**Tuning the density of CdS (wurtzite) by varying the pressure**

To find the pressure at which CdS (wurtzite) has a density of 5.13 g/cm³ (within 0.02 g/cm³), I ran Stillinger-Weber calculations in LAMMPS. The set of possible settings is fixed: 0, 2, 4 and 6 GPa.

The first run, at 0 GPa, gives 4.83 g/cm³. So far the value is too low. The next setting follows from the fact that pressure raises the density, which points to 4 GPa. Its result is 5.13 g/cm³. The value is acceptably close to 5.13 g/cm³, so no further runs are needed.